The target is a density of 8.93 g/cm³, within 0.20 g/cm³. There are 14 crystals that contain copper to choose from. Candidates are calculated one by one, using PBEsol in SIESTA 5.4.2. Each candidate comes with a known mean atomic mass. The values are listed here.

| candidate | mean atomic mass (u) |
|---|---|
| TiCu2 (P6/mmm) | 58.3 |
| Cu2AgSb (F-43m) | 89.2 |
| LiCuSb (P6_3mc) | 64.1 |
| SrCuPdGe2 (I-4m2) | 80.6 |
| MnCuSe2 (P3m1) | 69.1 |
| InCuSeS (P3m1) | 72.3 |
| YCu4Pt (F-43m) | 89.7 |
| CaCuSe2 (P4/mmm) | 65.4 |
| Ba2ScCu3O7 (Pmmm) | 47.9 |
| Ni2Cu3Ag (Pm) | 69.3 |
| ZnCuAgSnS4 (I-4) | 60.5 |
| TaCu2 (P6/mmm) | 102.7 |
| MgCu2O3 (Pmmn) | 33.2 |
| CuAuSn8 (C222) | 121.0 |

For crystals that contain copper, earlier results link two properties. When the mean atomic mass is higher, the density is mostly higher. The search follows this trend.

Start with Ba2ScCu3O7. The calculation gives 6.30 g/cm³.

The value is too low. The next crystal, InCuSeS, has a higher mean atomic mass: 72.3 u. It gives 5.16 g/cm³.

Against the rule of thumb, InCuSeS moved the result away from the target. The mean atomic mass is not the only factor. The search continues. Since the value is below the target, I choose TaCu2, whose mean atomic mass is higher at 102.7 u. Its result is 12.92 g/cm³.

The last two results define a straight line. That line meets the target at a mean atomic mass near 87.1 u. So Cu2AgSb is next, at 89.2 u. It yields 9.07 g/cm³.

The value lies within the tolerance. The crystal we wanted has been found.